Our target is an in-plane stress of 1.1 GPa for KTiSeO (Pmm2), within 0.1 GPa, and the setting to vary is the biaxial strain in the (100) plane. Each run is a PBEsol calculation in Quantum ESPRESSO. The calculations can only be run at a fixed set of settings, however: -1.5, -0.75, +0.75 and +1.5 %.

We begin at +0.75 %, which yields 0.7 GPa.

Because more stretching needs more tensile stress, a value that is too low points towards +1.5 %. Running that setting yields 1.4 GPa.

Neither +0.75 % nor +1.5 % will do, although the target of 1.1 GPa sits between their results. These are neighbouring settings, so nothing in between is available. The best that can be offered is +1.5 %, at 1.4 GPa, while a linear estimate places the ideal setting near +1.18 %.